## What biaxial strain in the (001) plane gives ScInN2 (C2/m) the minimum direct gap we are after

At what biaxial strain in the (001) plane does the minimum direct gap of ScInN2 (C2/m) reach 1.35 eV, to within 0.01 eV? Calculations with PBEsol in GPAW 26.7.0 answer the question. Any answer has to come from a short list, since runs are available at -1, -0.5, 0, +0.5 and +1 % and nowhere in between.

The first run, at 0 %, gives 1.43 eV. The result lies above the target. To learn which way to move, we need a second point, so the next run is at -0.5 %. It comes out at 1.47 eV.

A straight line through the last two runs reaches the target at about +1.00 %. The nearest available setting is +1 %, which gives 1.35 eV. Close enough to the target of 1.35 eV, that result ends the search.